Finding a crystal with a target transverse speed of sound among crystals that contain tungsten

Here we search among 13 crystals that contain tungsten for a crystal with a transverse speed of sound of 2.384 km/s, give or take 0.020 km/s. Each candidate is calculated separately with EAM in LAMMPS. The volume per atom of each candidate is already known from earlier calculations, and the table below lists it.

```json
[
  {"candidate": "Ta2WMo2", "structure": "Fmmm", "volume per atom (Å³)": 16.56},
  {"candidate": "Ta2PtW", "structure": "Ama2", "volume per atom (Å³)": 17.47},
  {"candidate": "Ta3AgW4", "structure": "Pm", "volume per atom (Å³)": 16.98},
  {"candidate": "TaW3", "structure": "P4_2/mmc", "volume per atom (Å³)": 17.07},
  {"candidate": "AlW2Mo3", "structure": "Pm", "volume per atom (Å³)": 16.21},
  {"candidate": "TaW6Mo", "structure": "P2/m", "volume per atom (Å³)": 16.08},
  {"candidate": "TaW7", "structure": "Im-3m", "volume per atom (Å³)": 16.05},
  {"candidate": "Ta2W2Mo3", "structure": "C2/m", "volume per atom (Å³)": 16.30},
  {"candidate": "Ta3WMo3", "structure": "R3m", "volume per atom (Å³)": 16.61},
  {"candidate": "ZrTiW12", "structure": "Cmmm", "volume per atom (Å³)": 16.27},
  {"candidate": "WMo3", "structure": "P4/mmm", "volume per atom (Å³)": 15.76},
  {"candidate": "TaW3", "structure": "P2/m", "volume per atom (Å³)": 16.29},
  {"candidate": "AgW3", "structure": "R-3m", "volume per atom (Å³)": 16.60}
]
```

A helpful pattern comes from earlier results for crystals that contain tungsten: when the volume per atom is larger, the transverse speed of sound is mostly lower. We use this to decide where to look. The first candidate is Ta2PtW, and the calculation gives a transverse speed of sound of 2.092 km/s. This is too low, so we next try a crystal with a smaller volume per atom: Ta3AgW4, whose volume per atom is 16.98 Å³. It gives 2.376 km/s. Since this result falls within the tolerance, we have found the crystal that matches 2.384 km/s, after two runs.